Using the unnamed code with PBEsol, the search determines the biaxial strain in the (001) plane at which the volume per atom of MnFeNi6 (Fm-3m) equals 10.604 Å³, within a tolerance of 0.010 Å³. The available settings are -2.25, -1.5, -0.75 and 0 %, and runs at any other setting are not possible.

The search begins at -2.25 %, where the calculation gives 10.496 Å³.

It is known that stretching a crystal usually gives it more volume. With the value so far too low, the workflow continues on the side this indicates and calculates -0.75 %, which yields 10.649 Å³.

From the last two points, a linear estimate places the target at roughly -1.19 %. The run at -1.5 %, the closest setting on offer, returns 10.574 Å³.

The settings -1.5 % and -0.75 % are neighbours among those available, and the target of 10.604 Å³ lies between their results, yet neither result falls within the tolerance. The closest is -1.5 %, with 10.574 Å³. A straight line between the two results reaches the target at about -1.20 %.